The question was at which number of layers the electron affinity of AuBr (P4_2/ncm) reaches 2.966 eV, within 0.030 eV. It was answered by calculations with PBE+D3 in GPAW. The crystal structures had been relaxed with PBE+D3(BJ) before these calculations were made. Only 1, 2, 3 and 5 layers are available as settings for these runs.

A value of 3.468 eV was obtained from the first run, at 5 layers. Since the first run already used an extreme setting and its value came out too high, the search could only continue in one direction. The next run was made at 3 layers, which gave 3.379 eV. The last step went the right way but not far enough, so 1 layer, further on, was run next. It gave 2.962 eV. With this result the target of 2.966 eV is reached within the tolerance, and the search was ended after three runs.